### Finding the thickness of a hydrogen-capped film with (110) faces at which SiC (zinc blende) reaches a target electron affinity

At what thickness of a hydrogen-capped film with (110) faces does SiC (zinc blende) reach an electron affinity of 3.518 eV, within 0.040 eV? Calculations with PBEsol in Quantum ESPRESSO 7.5 can answer that, as follows. Runs can be set up at 4.6, 7.7, 10.8 and 13.9 Å, but not at any setting other than these.

The first calculation is at 10.8 Å and yields 3.391 eV. That is too low, and from one run alone it is not clear which way to go, so a second run is made at 4.6 Å. It gives 2.677 eV. Since the value moved away from the target, the next run is at 13.9 Å, in the opposite direction. It gives 3.513 eV. This result is close enough to 3.518 eV, and the search ends after three runs.